At what pressure does SiGeSn2O8 (Cmmm) arrive at a density of 6.25 g/cm³, give or take 0.01 g/cm³? The search below answers this with SevenNet-0 calculations in SevenNet 0.13.0. Because runs can only be performed at 0, 2, 4 and 8 GPa, the question comes down to choosing among these settings.

At 0 GPa, the opening run comes out at 6.04 g/cm³. So far the result is too low. Physics offers a guide here: pressure raises the density. Following that hint, the next run uses 4 GPa and yields 6.14 g/cm³. A straight line through the last two runs reaches the target at about 8.4 GPa. The nearest available setting is 8 GPa, which gives 6.25 g/cm³. That is within the tolerance, so the search ends there, after three runs.